Task: find the strain along [110] under uniaxial stress at which the density of SiO2 (rutile) reaches 4.394 g/cm³, within 0.005 g/cm³. Calculations with BKS in LAMMPS 22 Jul 2025 answer this. Only the following settings are available for runs: -3.6, -2.4, -1.2 and 0 %.

Starting at 0 % gives 4.362 g/cm³.

The value is too low. Since stretching a crystal usually lowers its density, the next run uses -1.2 %, which gives 4.393 g/cm³. That meets the target within the tolerance. The search stops here after two runs.